Which of 12 crystals that contain rubidium has a band gap of 7.9 eV, within 0.2 eV? We calculate the band gap with HSE06@PBE in GPAW 26.7.0, one candidate at a time. A prior relaxation with PBE supplies the structures used here. The mean atomic mass of each candidate, known beforehand, appears below.

```
candidate            mean atomic mass (u)
RbKCa2F6 (Fm-3m)                    31.87
CsRbClF (P4mm)                      68.21
Rb2SnPbBr6 (P4/mmm)                 97.63
RbKCd2Cl6 (P4/mmm)                  56.21
Rb2TaNbO6 (Fm-3m)                   54.08
RbNa2S3 (Amm2)                      37.94
RbLuS2 (R-3m)                       81.14
Rb2S (antifluorite)                 67.67
CsRbNa2H4O4 (Cm)                    27.70
RbNaGeF6 (P3m1)                     32.79
Rb2CdHgF6 (Fm-3m)                   59.79
RbZr2BiO6 (P4/mmm)                  57.29
```

In crystals that contain rubidium, a higher mean atomic mass usually comes with a smaller band gap, according to earlier results. The search relies on this.

We start with RbLuS2. Its band gap comes out as 3.4 eV. The result stays under the target. The next candidate, RbNaGeF6, has a lower mean atomic mass (32.79 u) and gives 8.0 eV. The value falls within the tolerance, which makes this the crystal the search looks for.